## Finding the biaxial strain in the (001) plane at which BaNaCeAsO6 (F-43m) has the desired minimum direct gap

To find the biaxial strain in the (001) plane at which BaNaCeAsO6 (F-43m) has a minimum direct gap of 3.836 eV (within 0.020 eV), I ran HSE06 calculations in VASP 6.6.1. These runs start from structures that had already been relaxed with PBEsol. Calculations can only be done at -4.5, -3, -1.5 and 0 %.

I started at 0 %, which gives 3.687 eV. The first result, taken at the outermost setting, was under the target. The search can only move one way from there, so -3 % followed, giving 3.981 eV.

Drawing a straight line through the last two results gives roughly -1.5 %. The next run is at -1.5 %, the nearest available setting, and gives 3.828 eV. The value is acceptably close to 3.836 eV, so no further runs are needed.